Finding the pressure at which Sr2VCoO6 (P4/mmm) reaches a set volume per atom

For Sr2VCoO6 (P4/mmm) I look for the pressure that brings the volume per atom to 10.481 Å³, give or take 0.040 Å³, using PBEsol in Quantum ESPRESSO. I can only run the calculations at 0, 4, 8 and 16 GPa.

Run 1, at 0 GPa, gives 10.919 Å³. Pressure lowers the volume per atom. With the current value too high, that points me to 8 GPa, and the run there gives 10.473 Å³. This is close enough to 10.481 Å³, and the search ends. Interpolated between the runs, the value would be exactly 10.481 Å³ at roughly 7.86 GPa.